Calculations with PW91 in SIESTA 5.4.2 were used to establish the share of Li replaced by La at which LiAg (CsCl type) attained a mean nearest-neighbour distance of 2.988 Å, with a tolerance of 0.030 Å. The grid of settings comprised 0, 25, 50, 75 and 100 % only.

The initial setting was 100 %, giving 3.285 Å. A value that was too high came from the first run, which used an extreme setting. The remaining settings all lay on one side, so 50 % was taken next, with a result of 3.111 Å. A straight line through the last two runs reached the target at about 15 %. The nearest available setting was 25 %, which gave 2.984 Å. The result met the target of 2.988 Å within the tolerance, so no further runs were made.

All runs described above are listed in the table below in the order in which they were performed.

```
share replaced (%)  mean nearest-neighbour distance (Å)
100                                               3.285
50                                                3.111
25                                                2.984
```